A search for a set minimum direct gap across crystals that contain tellurium

Among 9 crystals that contain tellurium, we look for one whose minimum direct gap equals 2.21 eV within 0.05 eV. SIESTA 5.4.2 calculates the minimum direct gap at the WC level for one candidate at a time. Before these runs, r2SCAN relaxes each crystal structure.

The following table gives the mean atomic mass of every candidate.

```
candidate,structure,mean atomic mass (u)
Mg5Te3Se2,Cm,66
Ge2TeSe,Cm,88
SnPb2Te2Se,P-3m1,145
MgZn4Te5,R3m,92
Mg2Hg2Te3S,Pmm2,108
Mg3ZnTe4,Cmmm,81
Mg2Cd2Te3S,Pmm2,86
Mg4TeSe3,P3m1,58
GeSn4Te4Se,R3m,114
```

Earlier results for crystals that contain tellurium show that a higher mean atomic mass mostly goes with a smaller minimum direct gap. This guides the choice of the next candidate.

First, SnPb2Te2Se yields 0.40 eV.

Too low. The next choice is Mg5Te3Se2, with a lower mean atomic mass of 66 u, and it returns 2.20 eV.

Mg5Te3Se2 meets the target with 2.20 eV, after two runs.